Objective: identify which of 14 crystals that contain nitrogen has a shear modulus of 35.61 GPa, within 6.00 GPa. The shear modulus is calculated with MACE-MPA-0 in MACE, one candidate at a time.

Known volumes per atom of the candidates, from earlier calculations, are as follows.

| candidate | volume per atom (Å³) |
|---|---|
| LaZrN2 (R-3m) | 14.710 |
| ZrNbN2 (P4/mmm) | 11.637 |
| AlIn2Sb2N (P3m1) | 26.648 |
| TiWN (P3m1) | 11.997 |
| Zr4VCr2N7 (C2/m) | 10.871 |
| TaNb3N4 (C2) | 10.972 |
| Ga3P2N (Cmc2_1) | 17.312 |
| Hf2Si3GeN8 (Pm) | 12.749 |
| ZrTaNb4N6 (P3m1) | 11.127 |
| V5CN4 (R-3m) | 8.628 |
| Sc5InN6 (C2/m) | 11.691 |
| NaLi2C3N3O3 (Cm) | 13.191 |
| Zr2HfNb2N5 (R3m) | 11.620 |
| ZrHfNbN3 (P2_1/m) | 11.747 |

Within crystals that contain nitrogen, earlier results link a larger volume per atom to a lower shear modulus in most cases. The selection relies on this.

First run: ZrNbN2, giving 94.56 GPa.

The last value is too high. Moving to a larger volume per atom, the next candidate is Ga3P2N, with 17.312 Å³. It gives 39.26 GPa.

This crystal meets the target of 35.61 GPa within tolerance. The search ends after two runs.